We look for the biaxial strain in the (0001) plane at which Co2Ni2Cu (R-3m) has a density of states near the Fermi level of 1.06 states/eV per atom, within 0.01 states/eV per atom. All runs use PBEsol in the unnamed plane-wave code. Only the settings -3, -1.5, 0, +1.5 and +3 % are available for runs.

The first result, at 0 %, is 1.09 states/eV per atom.

Too high. One point gives no direction, so the second run is at −1.5 %, giving 1.06 states/eV per atom.

This is within tolerance of the target, so the search ends.